## Searching crystals that contain magnesium for a chosen formation energy

The goal is a formation energy of −1.8283 eV/atom, with a tolerance of 0.0600 eV/atom, among 11 crystals that contain magnesium. We work through them one by one with PBE calculations in CP2K 2026.2.

We start with the mean atomic mass, which is known for all of them.

```
candidate,structure,mean atomic mass (u)
MgZnCd2S4,Pmmm,55.34
MgHgPbSe3,P-6,111.50
Mg3Zn4O7,R3m,31.89
Mg3Zn4CdO8,Pm,35.93
NaMgSb,P4/nmm,56.35
CaMg2CdS4,Cm,41.17
SrMg,CsCl type,55.96
Mg4HfN4,P-43m,36.86
Mg3Zn4CdTe8,Pm,91.73
MgCu5S6,Cm,44.53
CaMgF4,Pmmn,23.40
```

Among crystals that contain magnesium, a higher mean atomic mass has mostly gone with a higher formation energy in earlier results, so we can use the mean atomic mass as a guide.

For the first run we take CaMgF4 and get −3.5895 eV/atom.

Too low. We go to a higher mean atomic mass and take NaMgSb, whose mean atomic mass is 56.35 u. That gives −0.5015 eV/atom.

Fitting a straight line through the last two results gives a mean atomic mass near 42.19 u. We pick CaMg2CdS4, at 41.17 u, the nearest one left, and get −1.3046 eV/atom.

Using a straight line through the two latest results, we'd want a mean atomic mass of about 31.27 u. Among those left, Mg3Zn4O7 is nearest at 31.89 u, and its result is −1.8518 eV/atom.

This is close enough to the target of −1.8283 eV/atom, so the search can stop with this crystal.